Search over the shear strain ε_xz for TiO2 (rutile), target shortest interatomic distance 1.956 Å, tolerance 0.001 Å. Method PBE, program unnamed. The calculations can be done at 0, +0.33, +0.67, +1, +1.33, +1.67 and +2 % and at no other settings.

At 0 % the first run gives 1.958 Å.

The starting setting was the end of the available range, and its value was too high. The search can move in one direction only. Next: +0.33 %, giving 1.956 Å.

That meets the target 1.956 Å within tolerance. Search stopped after two runs.